At which pressure does the density of AlCoAg2 (P4/mmm) reach 8.97 g/cm³, within 0.02 g/cm³? Calculations with PET-OMAD-S in UPET 0.3.1 answer this. We can run at 0, 2, 4 and 6 GPa and at no other setting.

The first run, at 0 GPa, gives 8.84 g/cm³. The current value is too low. Pressure raises the density, so 4 GPa is the next choice, and it gives 9.07 g/cm³. A linear estimate from the last two runs puts the target at about 2.3 GPa, so we run the closest setting, 2 GPa, and get 8.96 g/cm³. That is within tolerance, so no further run is needed. The search took three runs.

In order of execution, the runs were as follows.

```json
[
  {"pressure (GPa)": 0, "density (g/cm³)": 8.84},
  {"pressure (GPa)": 4, "density (g/cm³)": 9.07},
  {"pressure (GPa)": 2, "density (g/cm³)": 8.96}
]
```